AgCl (rock salt): setting the volume per atom by biaxial strain in the (001) plane

Target: a volume per atom of 19.392 Å³ for AgCl (rock salt), within 0.030 Å³. The setting varied is biaxial strain in the (001) plane, and each run uses LDA in VASP. Calculations are restricted to -1, 0, +1 and +2 %, with no values in between.

The search starts at 0 %, which gives 19.234 Å³. With the result too low and given that stretching a crystal usually gives it more volume, the search moves to +1 %: 19.405 Å³. The result is close enough to the target, and no further runs are needed.